We want to find the biaxial strain in the (0001) plane at which Y2O3 (P-3m1) has a static permittivity of 19.4, to within 0.1, using r2SCAN calculations in the unnamed plane-wave code. Calculations are available only at the following settings: 0, +0.8, +1.6 and +2.4 %.

At +2.4 %, the first run gives 21.0.

Starting at the limit of the range, the first run gave too high a value. The remaining settings all lie on one side of it. Of these, +0.8 % comes next. Its run gives 19.4. That is close enough to the target of 19.4, and the search stops.